Determination of the pressure at which ScPb2PS6 (Fm-3m) attains a target volume per atom

Target: a volume per atom of 19.4 Å³ (tolerance 0.2 Å³) for ScPb2PS6 (Fm-3m), adjusted through the pressure. Method: optB86b-vdW, VASP. The computed settings are restricted to 0, 2, 4 and 8 GPa.

The first run, at 0 GPa, gives 21.0 Å³.

It is known that pressure lowers the volume per atom. As the value so far is too high, the next run used 2 GPa and yielded 20.4 Å³.

A straight line through the last two runs reaches the target at about 5.3 GPa. The nearest available setting is 4 GPa, which gives 19.9 Å³.

The last step went in the right direction but not far enough, so the next run was made further on, at 8 GPa. It gives 19.1 Å³.

Between the adjacent settings 4 GPa and 8 GPa the result passes the target of 19.4 Å³, but at neither setting is it within the tolerance. The best available setting is 8 GPa (19.1 Å³). Interpolating linearly gives approximately 6.5 GPa.